The task: find, among 12 crystals that contain arsenic, a crystal whose minimum direct gap is 1.06 eV within 0.09 eV. We run HSE06 in VASP, one candidate at a time. The crystal structures were relaxed beforehand with r2SCAN, a different method from the one used here. For all candidates the mean atomic mass is known in advance:

| candidate | mean atomic mass (u) |
|---|---|
| Na3AsS4 (I-42m) | 34 |
| In5AsP4 (R3m) | 77 |
| Al4Cu2AsPSe4 (C222) | 55 |
| Ga3Sb2As (Imm2) | 88 |
| B3Sb2As (I-4m2) | 58 |
| B2SbAs (R3m) | 55 |
| Al6Sb2AsP3 (P3m1) | 48 |
| GaIn4As5 (R3m) | 90 |
| Ga3AlAs4 (P-43m) | 67 |
| LiAl3As2Se2 (P-4m2) | 49 |
| In4SbAs2P (P-42m) | 95 |
| AlBAs2 (R3m) | 47 |

In earlier results for crystals that contain arsenic, the minimum direct gap was mostly smaller where the mean atomic mass was higher. This tells us which candidate to try next.

1. We start with Ga3Sb2As: 0.76 eV.
2. Too low, which points to a lower mean atomic mass. In5AsP4, at 77 u, gives 1.05 eV.

That is close enough to 1.06 eV. This crystal is the answer, and the search took two runs.